We want a mean nearest-neighbour distance of 1.8878 Å for Al2GaN3 (I-4m2), within 0.0010 Å. The setting to change is the biaxial strain in the (001) plane. All runs are PBEsol calculations in VASP. Only a fixed set of settings can be used. These are -3, -2, -1 and 0 %.

The first run, at 0 %, gives 1.9033 Å. So far the result is too high. Because stretching a crystal usually moves its atoms apart, the next setting is -2 %. It gives 1.8916 Å. By a straight line through the last two runs, the target lies near -2.6 %. The nearest setting is -3 %. It yields 1.8857 Å. No setting meets the target. The target of 1.8878 Å lies between the results for -3 % and -2 %, which are neighbours. Neither result is within the tolerance. The closest is -3 %, with 1.8857 Å. A straight line between the two results reaches 1.8878 Å at about -2.6 %.